At which biaxial strain in the (0001) plane does Co3NiSi4 (R3) have an in-plane stress of 8.37 GPa, to within 1.00 GPa? We address this with WC calculations in SIESTA 5.4.2. Runs were possible only at the settings -3, -1.5, +1.5 and +3 %.

Run one is at -3 %, with a result of -14.49 GPa. The result so far is too low. It is known that more stretching needs more tensile stress. The next run therefore uses -1.5 %. It gives -6.94 GPa.

A linear estimate from the last two points puts the target near +1.5 %. We run at +1.5 %, the closest setting available. The result is 6.09 GPa. The target has not yet been reached in this direction. We go on to +3 %. The result is 11.72 GPa. No setting meets the target of 8.37 GPa. The neighbouring settings +1.5 % and +3 % give results on either side of it, but neither lies within the tolerance. The closer of the two is +1.5 %, with 6.09 GPa. A straight line between the two results reaches the target at about +2.1 %.